The 13 candidates are crystals of space group P3m1, and the aim is a minimum direct gap of 1.56 eV within 0.10 eV. Calculations use AM05 in Quantum ESPRESSO 7.5, one candidate per run. Prior to these calculations, all structures had been relaxed with PBE. The candidates, with their known mean atomic mass:

```
candidate,mean atomic mass (u)
Al2GaP3,36
AlIn2AsP2,66
LuYO3,62
GaAl3N4,26
MgZn2CdS4,49
MgZn2CdTe4,97
YGa2N3,45
Al2InSb3,89
Si2Ge,43
Al2GaN3,28
AlGa5P6,47
Al3BN4,18
YScO3,36
```

Earlier results for crystals of space group P3m1 show that those with a higher mean atomic mass mostly have a smaller minimum direct gap. This was used to guide the choice.

The search starts with GaAl3N4, for which a minimum direct gap of 3.13 eV is obtained. Too high. Next comes MgZn2CdS4, whose mean atomic mass is higher (49 u). Result: 1.55 eV. This crystal matches the target, so the search is stopped. Total: two runs.